## Searching crystals of space group P-42m for a given transverse speed of sound

This section looks for one among 11 crystals of space group P-42m with a transverse speed of sound of 1.77 km/s, within 0.07 km/s. Candidates are calculated one at a time with PET-OMAD-S in UPET. The following table collects known values. It lists the mean nearest-neighbour distance of each candidate, as found in earlier calculations.

| candidate | mean nearest-neighbour distance (Å) |
|---|---|
| Al2CdTe4 | 2.6706 |
| Y6AlInN8 | 2.1515 |
| Al4SbAsP2 | 2.4363 |
| Si5GeC2 | 2.0576 |
| Al6GaBAs8 | 2.3482 |
| Cd4TeSe2S | 2.6027 |
| Al4Bi2SbAs | 2.5893 |
| ZnAl2Te4 | 2.6418 |
| Mg3Sb2As2P2 | 2.6552 |
| In4Sb2AsP | 2.6518 |
| Al4SbAs2P | 2.4506 |

The choice is guided by earlier results. For crystals of space group P-42m, those with a larger mean nearest-neighbour distance mostly show a lower transverse speed of sound.

The search begins with ZnAl2Te4, which gives 2.02 km/s. Since this is too high, Al2CdTe4 is chosen next. Its mean nearest-neighbour distance, 2.6706 Å, is larger. It gives 1.74 km/s. The search ends with Al2CdTe4. Its value, 1.74 km/s, lies within the tolerance. It took two runs.